One at a time, 8 crystals that contain sulfur are calculated with PBEsol in FLEUR until one has a minimum direct gap of 1.91 eV, within 0.08 eV. Relaxation of the structures was done separately, with HSE06.

The candidates and their known mean atomic mass are as follows:

```json
[
  {"candidate": "ScCdPS", "structure": "R3m", "mean atomic mass (u)": 55.10},
  {"candidate": "Zn2SeS", "structure": "P-4m2", "mean atomic mass (u)": 60.45},
  {"candidate": "ZnS", "structure": "P6_3mc", "mean atomic mass (u)": 48.72},
  {"candidate": "MgS", "structure": "wurtzite", "mean atomic mass (u)": 28.18},
  {"candidate": "MgPb2S3", "structure": "Immm", "mean atomic mass (u)": 89.15},
  {"candidate": "AlCdPS", "structure": "R3m", "mean atomic mass (u)": 50.61},
  {"candidate": "AgGaS2", "structure": "P3m1", "mean atomic mass (u)": 60.43},
  {"candidate": "BeS", "structure": "P4_2/mnm", "mean atomic mass (u)": 20.54}
]
```

In earlier results for crystals that contain sulfur, mean atomic mass and minimum direct gap mostly move in opposite directions, a higher mean atomic mass coming with lower values of minimum direct gap. The next candidate is chosen accordingly. Calculated first, Zn2SeS gives 1.42 eV. Too low. Moving to a lower mean atomic mass, the next candidate is AlCdPS (50.61 u), which yields 1.70 eV. Through the last two results, a straight line meets the target near a mean atomic mass of 43.23 u. ZnS, with 48.72 u, is closest of those left and gives 1.95 eV. This crystal is the one looked for, found after three runs.